I look among 13 crystals that contain manganese for one with a volume per atom of 14.1 Å³, within 0.2 Å³. Each candidate is calculated separately with SevenNet-0 in SevenNet 0.13.0.

For each candidate I already have the mean atomic mass, shown in the table below.

```
candidate   structure  mean atomic mass (u)
Mn2Ni3Pt3        P4mm                   109
MnCo             R-3m                    57
Sr2MnSnO6        I4/m                    44
ScMn6Sn6       P6/mmm                    84
ZrTiMn2O6          R3                    34
MnCo          WC type                    57
MnCoGe       P6_3/mmc                    62
MnInNi2        P4/mmm                    72
ZrMnO3            R3c                    39
MnFeCo4Ni2       P3m1                    58
Na2MnCoO4       P-3m1                    28
Ti2MnCdO6          R3                    36
Mn2Cu2SbAs     P2_1/m                    72
```

I choose the candidates using a trend from earlier results: among crystals that contain manganese, the volume per atom is mostly larger where the mean atomic mass is higher.

Starting with Sr2MnSnO6, I find 12.7 Å³.

The result is below the target. I therefore choose MnFeCo4Ni2, with a higher mean atomic mass of 58 u, and get 10.7 Å³.

Against the rule of thumb, MnFeCo4Ni2 takes me further from the target. The mean atomic mass alone does not decide the result, and I go on. I need a higher value, so I go to a crystal with a higher mean atomic mass. For ScMn6Sn6, with 84 u, I get 17.5 Å³.

The result is above the target. I therefore choose MnInNi2, with a lower mean atomic mass of 72 u, and get 14.1 Å³.

So this crystal is the one I wanted, and I stop here.